Tuning the band gap of Al3Ga2InAs6 (Cm) by share of As replaced by P

This experiment determines, with PBE in GPAW 26.7.0, the share of As replaced by P at which Al3Ga2InAs6 (Cm) has a band gap within 0.040 eV of 0.965 eV. Structural relaxation preceded these calculations and was done with PBEsol. The available settings are limited to 0, 33.3, 50, 75 and 100 %, and each run uses one of these.

The first run is made at 0 % and gives 0.711 eV. Since the result at the extreme setting was already too low, the search continues on the one remaining side with 50 %, which gives 1.161 eV. On a linear estimate the target lies at about 28 %. Of the settings available, 33.3 % is nearest. It gives 0.990 eV. The value is within the tolerance, which ends the search after three runs.